Among 8 crystals that contain tin, we look for an effective electron mass of 0.243 mₑ within 0.010 mₑ. Candidates are run one after another with SCAN in VASP. Geometries were relaxed with PBE before the runs reported here.

From earlier calculations, the band gap of every candidate is already known:

| candidate | band gap (eV) |
|---|---|
| SnSiO4 (I-4) | 3.7 |
| Hf2SiSnO8 (Immm) | 2.5 |
| Cs2Sn2Br3Cl3 (Amm2) | 1.3 |
| Hf2TiSnPb4O12 (Imm2) | 2.7 |
| Hf4SiGeSn2O16 (Pmmm) | 2.4 |
| GeSnPb2Cl8 (P2/m) | 2.9 |
| Ge4SnTe4S (R3m) | 0.6 |
| SiGe2SnO8 (P2) | 2.4 |

For crystals that contain tin, earlier results mostly pair a larger band gap with a larger effective electron mass. Candidates are picked with this in mind.

We start with Cs2Sn2Br3Cl3, which gives 0.213 mₑ.

The value lies below the target. Next is SiGe2SnO8, whose band gap of 2.4 eV is larger, and it gives 0.241 mₑ.

With this result, the crystal that was looked for is found after two runs.